**Finding the thickness of a film with (001) faces that gives InCl (Cmcm) a chosen ionisation energy**

The question now is at which thickness of a film with (001) faces the ionisation energy of InCl (Cmcm) reaches 5.395 eV, to within 0.010 eV. I answer it with HSE06@PBE calculations in GPAW 26.7.0. The crystal structures had been relaxed beforehand with a different method, r2SCAN. The runs I have available cover 6.7, 9, 11.2 and 13.4 Å and nothing in between.

I begin at 9 Å, which gives 5.639 eV. So far the result is too high, but one point alone does not show the direction. At 11.2 Å I obtain 5.460 eV. Right direction, too small a step. Moving on to 13.4 Å, I find 5.400 eV. That meets the target 5.395 eV within the tolerance, and I stop.